Aim: among 8 crystals that contain tantalum, find one with a transverse speed of sound of 3.40 km/s, within 0.09 km/s. Candidates are calculated one by one with PET-MAD-S 1.6 in UPET. From earlier calculations, the candidates have the following values of volume per atom.

| candidate | structure | volume per atom (Å³) |
|---|---|---|
| ZrTa3C2 | C2/m | 14.44 |
| TaV3B4 | Cm | 9.63 |
| TaVSi2 | Pmmm | 14.23 |
| ZrTa4C5 | C2/m | 11.47 |
| TaIrGe | half-Heusler | 17.96 |
| TaNbC | P31m | 13.87 |
| TiTa2Nb3N6 | P3m1 | 10.68 |
| LuTa2AlSe8 | Cm | 26.37 |

Earlier results suggest a rule for crystals that contain tantalum. Those with a larger volume per atom mostly show a lower transverse speed of sound, and the next candidate is picked accordingly.

1. ZrTa3C2 is calculated first and gives 2.90 km/s.
2. Too low. The next candidate should have a smaller volume per atom, so ZrTa4C5 (11.47 Å³) is tried. It gives 3.42 km/s.

The crystal matches the target of 3.40 km/s, so no further crystals need checking.